Sought is the crystal among 11 films that contain sulfur with an ionisation energy of 5.256 eV, within 0.090 eV. The ionisation energy is calculated one candidate at a time with LAK in VASP 6.6.1. The calculations were based on structures previously relaxed with PBE. The table below lists the band gap of every candidate, as obtained in earlier calculations.

```
candidate         crystal structure    film  band gap (eV)
Cd3Se2S(110)                 Cmc2_1  12.7 Å            1.9
TaTlS3(010)                    Pnma   5.3 Å            1.7
K2TaAgS4(010)                  Fddd  13.5 Å            2.3
Ag2SO4(001)                    Fddd   6.1 Å            2.0
CdHgS2(11-20)                   R3m   8.4 Å            1.6
BaS2(100)                      Cmmm   8.6 Å            1.4
LaBiS3(11-20)                  P3m1   6.9 Å            2.4
ZnS(10-10)                 wurtzite   6.7 Å            3.1
MgCdS2(11-20)                  P3m1   8.2 Å            3.1
Rh2S3(0001)                    R-3c   5.3 Å            0.2
SnPb2Se2S(11-20)               P3m1   8.6 Å            1.3
```

Among films that contain sulfur, a larger band gap has mostly been found together with a higher ionisation energy in earlier calculations, and the search is guided accordingly.

The search starts with LaBiS3(11-20), for which 5.374 eV is obtained. Since the value is too high, K2TaAgS4(010) is calculated next for its smaller band gap of 2.3 eV. The result is 5.293 eV. This matches 5.256 eV within the tolerance, so the search is concluded with this crystal.